Screening crystals of three elements for a target minimum direct gap

The question is which of 14 crystals of three elements has a minimum direct gap of 0.81 eV, within 0.10 eV. I calculate the minimum direct gap for one candidate at a time with PBE+D3 in SIESTA. The crystal structures were relaxed beforehand with PBE.

The mean atomic mass is already known for each candidate:

| candidate | structure | mean atomic mass (u) |
|---|---|---|
| AlGaO3 | C2/m | 28.9 |
| Al5As4P | R3m | 46.6 |
| Sn2Bi2O7 | Fd-3m | 69.8 |
| Si2GeN4 | Imma | 26.4 |
| GaIn2P3 | I-4m2 | 65.4 |
| Mg2As2O7 | C2/m | 28.2 |
| AlGaO3 | R3c | 28.9 |
| K2CuAs | Cmcm | 54.2 |
| GaAlP2 | Pmc2_1 | 39.7 |
| In2Si2O7 | C2/m | 36.2 |
| Si2GeN4 | P2_1/m | 26.4 |
| Ga4As3P | Amm2 | 66.8 |
| LaAl3O6 | R3 | 31.6 |
| ZnCd2Te3 | I-4m2 | 112.2 |

For crystals of three elements, earlier results show the mean atomic mass and the minimum direct gap mostly moving in opposite directions: a higher mean atomic mass, a smaller minimum direct gap. I choose the candidates with this in mind. The first candidate is LaAl3O6, which gives 4.60 eV. The last value is too high. I continue with ZnCd2Te3, whose mean atomic mass of 112.2 u is higher, and get 0.77 eV. This crystal is the one I was looking for, so the search ends here.